# Search over pressure for a set mean nearest-neighbour distance in AlIn4P5 (Imm2)

For AlIn4P5 (Imm2), the pressure is varied until the mean nearest-neighbour distance comes within 0.004 Å of 2.482 Å. All runs use MACE-MPA-0 in MACE. Calculations can be run at 0, 2, 4, 6 and 8 GPa and at no other settings.

At 0 GPa, the first result is 2.505 Å. A value that is too high calls for a change of setting. It is known that pressure usually brings the atoms closer together. This points to 4 GPa. With 4 GPa, the value is 2.466 Å.

By a straight line through the last two results, the target lies at about 2.4 GPa. 2 GPa is the nearest setting that can be used. It gives 2.484 Å. This lies close enough to the target of 2.482 Å. The search stops after three runs.

The following table collects the runs discussed above, from first to last.

| pressure (GPa) | mean nearest-neighbour distance (Å) |
|---|---|
| 0 | 2.505 |
| 4 | 2.466 |
| 2 | 2.484 |